## Which number of layers gives LiBiBr2Cl2 (Cmmm) the required electron affinity

The task is to find the number of layers at which the electron affinity of LiBiBr2Cl2 (Cmmm) reaches 4.154 eV, within 0.020 eV. PBE+D3(BJ) calculations in VASP provide the answer. The setup permits calculations at 1, 2, 3 and 5 layers and at no other settings.

At 2 layers, the first run yields 3.968 eV.

That is too low, and one run does not show which way to go, so the second run uses 1 layer. It gives 3.659 eV.

The last step goes the wrong way, so the next run moves to the other side, 3 layers. It gives 4.111 eV.

That moves toward the target but falls short, so we continue to 5 layers and get 4.159 eV.

This is close enough to 4.154 eV to meet the tolerance, so no further runs follow.